PBE calculations in VASP, one candidate at a time, are used to find which of 10 films that contain zinc has a work function of 4.187 eV to within 0.070 eV. From earlier calculations, the mean nearest-neighbour distance of each candidate is known:

| candidate | crystal structure | film | mean nearest-neighbour distance (Å) |
|---|---|---|---|
| GdZn(110) | CsCl type | 5.1 Å | 3.0172 |
| Li2ZnAu2Sn(10-10) | – | 8 Å, Zn at the surface | 2.7601 |
| Mn3Zn3Te4Se2(10-10) | – | 11 Å, Se at the surface | 2.7821 |
| ZnTeO4(100) | Pnma | 4.9 Å | 1.8919 |
| Nb3ZnNi(110) | I4mm | 4.7 Å | 2.5565 |
| Mg4ZnPd(100) | C2/m | 20.1 Å | 2.7667 |
| Sr2ZnAg3(110) | – | 8 Å, Zn at the surface | 2.9217 |
| MgZn(100) | Pmmn | 4.7 Å | 2.7563 |
| MnZn3(0001) | P6_3/mmc | 8.7 Å | 2.6722 |
| ZnNiCuPt(110) | Pmm2 | 6.5 Å | 2.5720 |

For films that contain zinc, earlier results link mean nearest-neighbour distance and work function: where the mean nearest-neighbour distance is larger, the work function is mostly smaller. This sets the order of the search.

Starting with ZnNiCuPt(110): 4.986 eV.

The result is too high. Moving to a larger mean nearest-neighbour distance, Mg4ZnPd(100) at 2.7667 Å gives 3.207 eV.

From the last two results on a straight line, the target lies at about 2.6594 Å in mean nearest-neighbour distance. The run on MnZn3(0001) (2.6722 Å) gives 4.292 eV.

A straight line through the last two results puts the target at a mean nearest-neighbour distance of about 2.6813 Å. Nearest remaining: MgZn(100) (2.7563 Å), which gives 3.685 eV.

Outcome of the search: no match. By the guiding rule and the data, the wanted mean nearest-neighbour distance lies between 2.6722 Å and 2.7563 Å, and no untried candidate has a value between these two. Runs made: four runs. Closest value: 4.292 eV, for MnZn3(0001).